Among 11 crystals that contain niobium, which one reaches a mean nearest-neighbour distance of 2.168 Å within 0.030 Å? PET-MAD-S 1.6 calculations in UPET test one candidate at a time. The mean atomic mass of each candidate is already known:

```
candidate    structure  mean atomic mass (u)
TaNbMoP3          Amm2                  77.1
Nb2Si2CN          P4mm                  44.7
Nb4VC5            R-3m                  48.3
HfTa2NbN4         Cmmm                  86.2
Nb2W2Mo           C2/m                 129.9
TiTaNbAl5       P4/mmm                  57.1
TiNbC              R3m                  50.9
Zr3NbSi2Ge2         Pm                  71.0
K2TaNbO6          P4mm                  44.8
Nb3S4           P6_3/m                  58.1
TaNbAs2             Pc                 105.9
```

Earlier results for crystals that contain niobium show that those with a higher mean atomic mass mostly have a larger mean nearest-neighbour distance. This guides the choice among the candidates.

The calculation for TaNbAs2 comes first and yields 2.617 Å. Since the value lies above the target, Nb3S4 is chosen next for its lower mean atomic mass of 58.1 u. It yields 2.487 Å. Too high, so the search moves to a lower mean atomic mass. The choice is Nb2Si2CN, with 44.7 u, which gives 2.031 Å. The last two results, joined by a straight line, call for a mean atomic mass near 48.7 u. Among those left, Nb4VC5 (48.3 u) is closest. It gives 2.205 Å. This is too high, so the next candidate has a lower mean atomic mass: K2TaNbO6, at 44.8 u. It gives 2.102 Å. After five runs, no crystal has been found. The results and the guiding rule place the mean atomic mass of the wanted crystal between 44.8 u and 48.3 u. None of the remaining candidates has a mean atomic mass in this interval. The nearest value, 2.205 Å, belongs to Nb4VC5.